# Dependence of the lattice parameter a of RuP2 (Pnnm) on pressure

The aim is to find the pressure at which the lattice parameter a of RuP2 (Pnnm) reaches 5.0346 Å, within 0.0030 Å. Calculations with PBEsol in VASP 6.6.1 are used to answer this. Calculations are available only at 0, 4, 8 and 12 GPa, so the question can be answered only for these settings.

At 0 GPa, the initial calculation yields 5.1023 Å. As the result is too high and pressure usually shortens the lattice parameters, the search moves to 4 GPa. That run gives 5.0778 Å.

According to a linear estimate from the last two runs, the target lies at about 11.1 GPa. A run at the nearest available setting, 12 GPa, gives 5.0336 Å. In total three runs were needed, as this result falls within the tolerance.